This brief records a search among 12 crystals of space group C222 for a minimum optical phonon frequency of 157.50 cm⁻¹ (tolerance 4.00 cm⁻¹). Each candidate is calculated in turn with the unnamed code at the PBEsol level.

Earlier calculations provide the bulk modulus for every candidate, as given in the following table.

| candidate | bulk modulus (GPa) |
|---|---|
| NiAuSn8 | 65 |
| TiV2Si6 | 176 |
| Ti2TaSi4Ge2 | 160 |
| AuPtSn8 | 66 |
| TiNb2Si6 | 177 |
| CuAuSn8 | 62 |
| TiTa2Si6 | 183 |
| W2MoSi6 | 230 |
| NbW2Si6 | 218 |
| TaV2Ge6 | 155 |
| Ga2InSb3 | 48 |
| Al5InP6 | 83 |

For crystals of space group C222, previous results indicate that the minimum optical phonon frequency is mostly higher where the bulk modulus is higher. The choice of candidates is guided accordingly.

Calculation begins with AuPtSn8, which gives 39.77 cm⁻¹. Since the value falls short of the target, the next candidate has a higher bulk modulus. This is W2MoSi6 (230 GPa), which yields 155.86 cm⁻¹. This candidate satisfies the target within the tolerance, which completes the search after two runs.